Adjusting strain along [0001] under uniaxial stress to reach a chosen density in Sn3SeS5 (P3m1)

This search looks for the strain along [0001] under uniaxial stress at which Sn3SeS5 (P3m1) reaches a density of 4.62 g/cm³, within 0.01 g/cm³. I ran the calculations with SevenNet-l3i5+D3(BJ) in SevenNet 0.13.0. The available settings are limited to -3, -1.5, 0, +1.5 and +3 %, and I have no runs at any other value.

I started at 0 % and obtained 4.74 g/cm³. The value so far is too high. Since stretching a crystal usually lowers its density, I moved to +3 %, which gave 4.62 g/cm³. The result lies within the tolerance of the target, so no further runs are needed.